MACE-MPA-0 calculations in MACE locate the pressure that gives LaScO3 (P3m1) a lattice parameter c of 5.68 Å, within 0.02 Å. The available runs cover 0, 4, 8 and 16 GPa and no settings in between.

At 0 GPa, the first run yields 5.99 Å.

The current result is too high, and pressure usually shortens the lattice parameters. The search therefore tries 4 GPa next and obtains 5.88 Å.

The linear estimate from the last two runs puts the target near 11.3 GPa. We run the closest setting, 8 GPa, and get 5.79 Å.

A linear estimate from the last two results points to roughly 12.9 GPa, so the next run goes to 16 GPa, the closest available setting, and returns 5.67 Å.

This is close enough to 5.68 Å to meet the tolerance, so no further runs follow.